We sought the share of Ge replaced by Sb at which the lattice parameter b of Ge3Sn2 (Cm) reaches 4.3870 Å, within 0.0050 Å, using PET-OMat-S calculations in UPET 0.3.1. Only the settings 0, 5.56, 8.33 and 16.67 % are accessible in the present set of runs.

Starting from 16.67 %, we obtain 4.4301 Å. 8.33 % was tried next, because the first run, made at the end of the range of settings, gave a value that was too high and left candidates on one side only. It gave 4.3853 Å. Since this result is within the tolerance, no further runs were needed. In total, the search took two runs. Exactly 4.3870 Å would follow at approximately 8.65 %, as interpolated between the runs.